# Lattice parameter c of YRe2SiC (Cmcm) as a function of pressure

The aim is to set the pressure so that YRe2SiC (Cmcm) reaches a lattice parameter c of 7.2406 Å, to within 0.0040 Å. Calculations with PBE in GPAW are used for this. Calculations can be run at 0, 2, 4 and 8 GPa, and at no other setting.

A first calculation at 2 GPa gives 7.2600 Å. So far the value is too high. Since pressure usually shortens the lattice parameters, the search moves to 4 GPa. The result is 7.2414 Å. At 4 GPa the result, 7.2414 Å, is on target. We stop here, after two runs.